Search among crystals of three elements for a given effective hole mass

A search is made among 12 crystals of three elements for an effective hole mass of 2.548 mₑ, within 0.050 mₑ. One candidate at a time is calculated, with PBE+D3(BJ) in Quantum ESPRESSO. The geometries used here come from an earlier relaxation with PBEsol.

Values of band gap from earlier calculations are given for each candidate in the table below.

```
candidate,band gap (eV)
B8P3N5 (Cm),1.1
ZnCdTe2 (P3m1),0.9
MgSiO3 (C2/m),4.7
Al2InP3 (P3m1),1.3
SiSnS4 (I-4),2.2
CdPbSe2 (Pmn2_1),0.7
MgHgS2 (P3m1),0.8
MgHgSe2 (P3m1),0.3
Be4Te3Se (P-43m),1.9
Be2TeSe (P-4m2),1.8
K4HF3 (P4/mmm),3.8
SiPbS4 (I-4),0.9
```

Among crystals of three elements, a larger band gap has mostly gone with a larger effective hole mass in earlier results. The choice is guided by this.

Al2InP3 is calculated first. Its effective hole mass comes out as 0.306 mₑ.

The result is too low, so a crystal with a larger band gap is taken next: MgSiO3, with 4.7 eV. It gives 2.571 mₑ.

The crystal sought has been found.